This entry determines, by calculations with PET-OMAD-S in UPET, the strain along [010] under uniaxial stress that brings the mean nearest-neighbour distance of FeTeS (P2_1/c) to 2.359 Å within 0.001 Å. The available runs are limited to the settings -1, 0, +1 and +2 %.

A first run at +1 % gives 2.362 Å.
Since the result is too high and its trend with the setting is not yet known, a further run follows at 0 %, with 2.366 Å.
Drawing a straight line through the two latest results gives roughly +1.8 %. The run is made at +2 %, the nearest available, and returns 2.359 Å.
This falls within the tolerance of the target, so the search ends.